## Screening crystals that contain selenium for a chosen volume per atom

Which of 9 crystals that contain selenium has a volume per atom of 27.5 Å³, within 0.3 Å³? The volume per atom is computed one candidate at a time with r2SCAN in VASP. For all candidates the mean atomic mass is known already:

\begin{tabular}{lrr}
\hline
candidate & structure & mean atomic mass (u) \\
\hline
SnPb4Se2S3 & I4/mmm & 120.16 \\
Zn3CdTe2Se2 & Cmm2 & 90.21 \\
In2SnSe4 & I-4m2 & 94.89 \\
LiPSe2 & Cc & 48.96 \\
MgZnSeS & P4/mmm & 50.18 \\
GeSn2Se3 & P-3m1 & 91.16 \\
Cu2HgSnSe3S & Cm & 89.42 \\
Zn3SeS2 & Imm2 & 56.54 \\
Ge2SnSe3 & P4/mmm & 83.48 \\
\hline
\end{tabular}

Among crystals that contain selenium, those with a higher mean atomic mass have mostly had a larger volume per atom in earlier results. That guides which candidate to try.

The first candidate is Cu2HgSnSe3S, with a volume per atom of 23.8 Å³. Fell short. Next, SnPb4Se2S3, whose mean atomic mass is higher at 120.16 u, gives 27.5 Å³. So this one matches 27.5 Å³, and the search ends here.